This section follows a search for the pressure that brings the Poisson's ratio of ZnCO3 (R-3c) to 0.325, with a tolerance of 0.001, based on PBEsol runs in Quantum ESPRESSO. Runs are available at 0, 2.5, 5 and 10 GPa and at no other settings, which means the setting in question can only be one of these.

Starting at 0 GPa, the calculation gives 0.317. With the first run placed at an extreme setting and its result too low, the remaining choices all lay on one side of it. The search therefore continued with 2.5 GPa, and the result there was 0.321. A linear estimate from the last two results places the target near 5.0 GPa. The closest setting available is 5 GPa, where the value is 0.325. The result is within the tolerance of the target, which concludes the search.

The following table gathers these runs, ordered as they were performed.

\begin{tabular}{lr}
\hline
pressure (GPa) & Poisson's ratio \\
\hline
0 & 0.317 \\
2.5 & 0.321 \\
5 & 0.325 \\
\hline
\end{tabular}